The question is which of 12 crystals that contain carbon has a mean nearest-neighbour distance of 2.20 Å, within 0.01 Å. I calculated the mean nearest-neighbour distance for one candidate at a time, with PBEsol in CP2K.

The mean atomic mass is already known for each candidate. Here it is:

```
candidate,structure,mean atomic mass (u)
Zr3TaC4,Pm-3m,63
Ta3CN2,Amm2,97
TaNbSiC,R3m,78
SnGeSiC,P3m1,58
SrP2C,R-3m,40
ZrSi2C3,P6_3mc,31
TiC,P3m1,30
TaMoC2,P-3m1,75
NbVC2,P-6m2,42
ScMn5Sn2C2,I4/mmm,58
WSi4C5,R3m,36
TiNbC,R3m,51
```

For crystals that contain carbon, earlier results link the two properties. Those with a higher mean atomic mass mostly have a larger mean nearest-neighbour distance. I picked candidates on that basis. The search began with TiC. That gives 2.04 Å. That is too low. So the next candidate has a higher mean atomic mass: SnGeSiC, at 58 u. It gives 2.20 Å. So this is the crystal that meets 2.20 Å.